To find the strain along [0001] under uniaxial stress at which Ta2C (CdI2 type) has a density of 14.77 g/cm³ within 0.01 g/cm³, runs at several settings are calculated with MACE-MPA-0 in MACE. Calculations are available only at 0, +1, +2 and +3 %.

The calculation at 0 %, the first in the series, gives 14.98 g/cm³.

So far the value is too high. It is known that stretching a crystal usually lowers its density, and this points to +1 % as the next setting. The calculation there gives 14.91 g/cm³.

A straight line through the last two runs reaches the target at about +3.0 %. The nearest available setting is +3 %, which gives 14.77 g/cm³.

The target is reached within the tolerance, and the search finishes here.